Runs with rev-vdW-DF2 in VASP 6.6.1 were carried out on TiGeO3 (R-3) to find the biaxial strain in the (0001) plane that gives a mean nearest-neighbour distance of 1.901 Å, within 0.001 Å. Calculations can be carried out only at the following settings: -3, -2, -1 and 0 %.

A first run was made at 0 %, giving 1.927 Å. Because stretching a crystal usually moves its atoms apart, a value that is too high indicates on which side the next setting should lie. The run is therefore made with −2 %. It gives 1.911 Å. According to a straight line through the last two points, the target lies at about −3.2 %. A run at the nearest setting, −3 %, yielded 1.901 Å. The value is accepted, since it falls within the tolerance of the target. The search ends after three runs.